This search aims to find the pressure at which Li3InSe2 (Cmme) attains a density of 3.50 g/cm³, to within 0.02 g/cm³, using PBEsol calculations in GPAW 26.7.0. Because the runs could be performed only at 0, 0.5, 1 and 1.5 GPa, the search for the wanted value is restricted to these settings.

Starting at 0 GPa, the calculation returns 2.76 g/cm³. The value so far was too low. Because pressure raises the density, the next run used 0.5 GPa, which gave 3.38 g/cm³. Continuing in the same direction, a run at 1 GPa gives 3.44 g/cm³, since the last step had not gone far enough. A linear estimate from the last two runs points to about 1.50 GPa, so we run at 1.5 GPa, the closest available setting, and obtain 3.50 g/cm³. The value is therefore acceptable, and the search concludes after four runs in total.